We are looking for a crystal with a basal-plane Drude plasma energy of 4.5 eV, give or take 0.1 eV, among 12 crystals of space group P3m1 that contain silicon. Each candidate is calculated in turn with PBEsol, using the unnamed plane-wave code. Earlier calculations give the following values of volume per atom for the candidates.

```
candidate	volume per atom (Å³)
TaSiN2	10.860
NbSi2C3	11.547
WSiC2	11.526
TaNbSi	17.191
AuPdSiSb	19.156
ZrNbSi	18.840
Ru2SiGe3	16.489
HfMoSi	17.311
NbMoSi	16.137
VMoSiC	11.677
TaVSi	15.443
TaWSiC	12.960
```

Among crystals of space group P3m1 that contain silicon, a larger volume per atom has mostly gone with a higher basal-plane Drude plasma energy in earlier results. The search uses this as a guide.

1. First up is TaWSiC, which gives 4.0 eV.
2. Too low. Moving to a larger volume per atom, we try TaVSi (15.443 Å³), which gives 4.6 eV.

TaVSi gives 4.6 eV, close enough to 4.5 eV. Search closed after two runs.